Selecting among crystals that contain silicon by volume per atom

The aim is to identify one of 13 crystals that contain silicon with a volume per atom of 12.253 Å³, accurate to 0.300 Å³, and r2SCAN calculations in VASP 6.6.1 are carried out candidate by candidate.

The table below gives the mean atomic mass of each candidate, which is known beforehand.

| candidate | mean atomic mass (u) |
|---|---|
| CrMoSiC (R3m) | 47.0 |
| YZnSiN3 (Cc) | 37.4 |
| MoSiGe (I4mm) | 65.6 |
| Ag2SiSn (Pmn2_1) | 90.6 |
| HfZn2SiO6 (P2_1/c) | 43.3 |
| VMoSi3Ge (Amm2) | 50.6 |
| ZrHf3Si4 (Cmc2_1) | 92.4 |
| K8SiSn3O12 (Pm) | 37.0 |
| ZrSiSn2O6 (Amm2) | 45.3 |
| Ti6V3WSi6 (P312) | 49.5 |
| W3Si4Ge2 (Fmm2) | 89.9 |
| Zr3Si6Ge3N16 (P1) | 31.6 |
| SnGeSiC (P3m1) | 57.9 |

The choice of candidates was guided by earlier results for crystals that contain silicon, in which a higher mean atomic mass is mostly accompanied by a larger volume per atom.

The first calculation, for SnGeSiC, returns 18.475 Å³.

The value lies above the target, which points to a candidate whose mean atomic mass is lower. For Zr3Si6Ge3N16, with 31.6 u, the result is 12.381 Å³.

This crystal is therefore the one that was sought, and the search ended there.